Which of 9 crystals that contain silicon has a band gap of 2.649 eV, within 0.200 eV? Candidates were calculated one at a time with HSE06+D3(BJ) in the unnamed code. For each candidate the volume per atom was known from earlier calculations, as listed in the following table.

```
candidate,structure,volume per atom (Å³)
ZnSiSe3,R-3,20.14
SiGe3S8,I-42m,21.09
SiGeS4,I4_1/a,20.74
SiS2,CdI2 type,17.16
SiGeO4,I4_1/a,10.94
Zn2SiGeSe6,R3,20.67
SiO2,CdI2 type,9.13
SiS2,P4_2/nmc,20.02
Si3GeS8,I-42m,20.38
```

Earlier results for crystals that contain silicon showed that those with a larger volume per atom mostly had a smaller band gap. This guided the choice of candidates.

1. The first candidate was SiGeS4, with a band gap of 2.278 eV.
2. This was too low, so a crystal with a smaller volume per atom came next: SiS2 (P4_2/nmc), whose volume per atom was 20.02 Å³. It gave 2.511 eV.

Its result matched 2.649 eV within the tolerance, which made it the crystal looked for.